Question: which of 11 crystals that contain scandium reaches a density of 5.42 g/cm³, within 0.20 g/cm³? I compute candidates one by one using PBEsol in VASP. The mean atomic mass is already known for each candidate, as listed below.

```
candidate,mean atomic mass (u)
Sc2AsN (Cm),44.7
ScInBi2O6 (R-3),67.4
ScGa2InO6 (P3m1),39.5
ScAlGeO (R-3m),40.1
ScInN2 (P4/nmm),46.9
Sc3AlFe2O9 (Cmmm),27.8
ScRuB (P-62m),52.3
ScGaCu2O4 (R-3m),38.2
MgSc4NiO8 (F-43m),27.9
ScIn5N6 (Cm),58.6
ScZn2Au (Heusler),93.2
```

I rely on a trend from earlier results for crystals that contain scandium: those whose mean atomic mass is higher mostly have a density that is higher. The first candidate is ScZn2Au, and its density comes out as 9.80 g/cm³. Above the target, so the next candidate should have a lower mean atomic mass. ScInN2, at 46.9 u, gives 6.55 g/cm³. From a straight line through the two latest results, the target lies near a mean atomic mass of 30.8 u. MgSc4NiO8, with 27.9 u, is closest and gives 3.94 g/cm³. The linear estimate from the last two runs is a mean atomic mass near 38.7 u. The closest remaining candidate is ScGaCu2O4, at 38.2 u. It gives 5.38 g/cm³. That puts it within the tolerance of the target, so this is the crystal sought, found after four runs.